The target is a Poisson's ratio of 0.3416 for ZnCdO2 (P3m1), with a tolerance of 0.0020. The share of Cd replaced by Mg is varied, and each setting is calculated with SevenNet-0 in SevenNet. Only the values 0, 33.3, 66.7 and 100 % can be sampled in the calculations.

At 0 %, the first run gives 0.3899.

Run one used the outermost setting, and the value came out too high. The remaining settings are all on one side. The search moved to 66.7 %. This run gave 0.3560.

From a straight line through the last two points, the target lies at about 95 %. The run at 100 % gives 0.3409.

The value is within the tolerance. No further runs are needed. The search took three runs.